Our search covers 9 crystals of three elements. The target is a formation energy of −1.5830 eV/atom with a tolerance of 0.0700 eV/atom. Each step is one calculation with vdW-DF-C09 in SIESTA. Before we begin, it helps to see what is known. Earlier calculations give the following mean nearest-neighbour distances for the candidates.

<table>
<tr><th>candidate</th><th>mean nearest-neighbour distance (Å)</th></tr>
<tr><td>MnGa2Hg2 (Fmmm)</td><td>2.49</td></tr>
<tr><td>Ge2SnO6 (C2/c)</td><td>1.81</td></tr>
<tr><td>Mg2SO (P4/mmm)</td><td>2.39</td></tr>
<tr><td>NbMnO4 (I-4m2)</td><td>1.98</td></tr>
<tr><td>LiMg2Zn (Heusler)</td><td>2.84</td></tr>
<tr><td>YH2F (P4/mmm)</td><td>2.13</td></tr>
<tr><td>GaAgO2 (R-3m)</td><td>2.15</td></tr>
<tr><td>LiBiBr4 (R-3m)</td><td>2.89</td></tr>
<tr><td>Bi4Se3S3 (P2/m)</td><td>2.84</td></tr>
</table>

A trend from earlier results guides the choice. Among crystals of three elements, those whose mean nearest-neighbour distance is larger mostly have a formation energy that is higher. Our first calculation is for LiMg2Zn. The formation energy is −0.1068 eV/atom. We are above the target, so the next crystal should have a smaller mean nearest-neighbour distance. YH2F fits, with 2.13 Å, and gives −1.6463 eV/atom. That value is near enough to the target, and we stop here with this crystal.